Which biaxial strain in the (0001) plane gives Hf2NbO6 (P-3m1) a density of states near the Fermi level of 0.656 states/eV per atom, within 0.010 states/eV per atom? Runs with r2SCAN in VASP 6.6.1 are used to find it. Runs are available only at -3, -1.5, 0 and +1.5 %.

Run one is at 0 % and gives 0.683 states/eV per atom. This is above the target. A second run at +1.5 % is needed to see the trend. It gives 0.724 states/eV per atom.

A linear estimate from the last two runs puts the target near -1.0 %. The closest setting is -1.5 %, which gives 0.610 states/eV per atom. No setting meets the target of 0.656 states/eV per atom. The two neighbouring settings -1.5 % and 0 % give results on either side of it. Both miss the tolerance. The best available setting is 0 %, which gives 0.683 states/eV per atom. Linear interpolation puts the target near -0.6 %.